Strain along [11-20] under uniaxial stress as a control on the volume per atom of AlInP2 (R3m)

The target is a volume per atom of 22.19 Å³ for AlInP2 (R3m), within 0.02 Å³. We calculate with LDA in the unnamed code to locate the strain along [11-20] under uniaxial stress that gives it. Runs are available at -2.4, -1.2, 0, +1.2 and +2.4 % and at no other setting.

We start at 0 % and obtain 22.31 Å³.
It is known that stretching a crystal usually gives it more volume. As the present result is too high, the search continues with -1.2 % and finds 22.19 Å³.
This falls inside the tolerance, and no further run is needed.